**Locating a target volume per atom for KLaTiO4 (P4/nmm) by scanning the biaxial strain in the (001) plane**

Using the chgnet package at the CHGNet 0.3.0 level, we search for the biaxial strain in the (001) plane that brings the volume per atom of KLaTiO4 (P4/nmm) to 14.564 Å³ within 0.020 Å³. We considered exclusively the values -2, -1, 0, +1 and +2 %.

At -2 %, the initial calculation yields 14.376 Å³. Physical reasoning sets the next step: stretching a crystal usually gives it more volume. As the value is too low, the search continues at -1 % and obtains 14.464 Å³.

From a straight line through the two latest results, the target lies near +0.1 %. We use 0 %, the closest setting, and obtain 14.569 Å³. This lies within the tolerance of the target, so the search ends after three runs.